The question is which of these 11 crystals of three elements has a minimum direct gap of 4.011 eV, within 0.100 eV. The minimum direct gap is calculated with rSCAN in VASP, one candidate at a time. Before these calculations, the structures had been relaxed with HSE06.

The table below gives the known mean atomic mass of each candidate.

| candidate | mean atomic mass (u) |
|---|---|
| Zn2SnO4 (Cmmm) | 44.8 |
| VTlF8 (Amm2) | 40.7 |
| Zn2PbO4 (Cmmm) | 57.4 |
| CdPbO3 (R-3) | 73.5 |
| Ge4Te3Se (Cm) | 94.0 |
| Ru4Si3Ge (R3) | 70.1 |
| InSbF6 (R-3) | 43.8 |
| BaSnO3 (R-3) | 60.8 |
| Ag2GeS3 (Cmc2_1) | 64.1 |
| CdSnO3 (R-3) | 55.8 |
| ZnSnAs2 (I-42d) | 83.5 |

Among crystals of three elements, a higher mean atomic mass has mostly gone with a smaller minimum direct gap in earlier results, so the next candidate is chosen accordingly.

The search begins with BaSnO3, which gives 3.861 eV.

The result is below the target, so I moved to a crystal with a lower mean atomic mass, namely CdSnO3 at 55.8 u. It gives 1.887 eV.

The result for CdSnO3 moved away from the target, against the rule of thumb, so the mean atomic mass is not all that matters here. The search goes on. Since the value falls short, a candidate with a lower mean atomic mass comes next. That is InSbF6 (43.8 u), which gives 3.942 eV.

The value is acceptably close to 4.011 eV, which makes this crystal the answer.